Target: a shear modulus of 9 GPa within 1 GPa, among 14 crystals that contain hydrogen. Each candidate is calculated in turn with PBE in GPAW. Known mean nearest-neighbour distances of the candidates, taken from earlier calculations, are listed below.

\begin{tabular}{lrr}
\hline
candidate & structure & mean nearest-neighbour distance (Å) \\
\hline
KNaH2 & P4/mmm & 2.651 \\
SrReH9 & P6\_3/mmc & 1.778 \\
YHF2 & P4/mmm & 2.152 \\
LiScCoH5 & P4/nmm & 1.723 \\
CaMgH4 & P2\_1/m & 2.016 \\
SrAgHSe & P4/nmm & 2.653 \\
AlGaH6 & Imma & 1.741 \\
CaReH9 & P6\_3/mmc & 1.765 \\
LuH2 & fluorite & 2.173 \\
Zr3TiH8 & I4/mmm & 1.995 \\
RbH & rock salt & 3.022 \\
K3NaH4 & Pm-3m & 2.750 \\
Sr2AsH & P4/mmm & 2.729 \\
Al3GaH12 & R-3m & 1.730 \\
\hline
\end{tabular}

In earlier results for crystals that contain hydrogen, mean nearest-neighbour distances and shear moduli mostly move in opposite directions: a larger mean nearest-neighbour distance usually means a lower shear modulus. This guides the choice.

Candidate 1 is Sr2AsH, with a shear modulus of 25 GPa. The value is above the target, so the next candidate has a larger mean nearest-neighbour distance. This is RbH (3.022 Å), which gives 9 GPa. Match found after two runs: this crystal meets 9 GPa within tolerance.